At which strain along [100] under uniaxial stress does the uniaxial stress of Si4GeSn2C5 (Pm) reach -3.0 GPa, within 0.4 GPa? This is answered with PET-OMAD-S calculations in UPET. The available settings are limited to -2.4, -1.2, +1.2 and +2.4 %.

Run 1 at -1.2 % yields -2.2 GPa. Current result: too high. Because more stretching needs more tensile stress, the search moves to -2.4 %. Result: -4.2 GPa. No setting meets the tolerance. The target -3.0 GPa lies between the results of the neighbouring settings -2.4 % and -1.2 %, but neither is close enough. The closest is -1.2 %, at -2.2 GPa. Linear interpolation between the two reaches the target at about -1.7 %.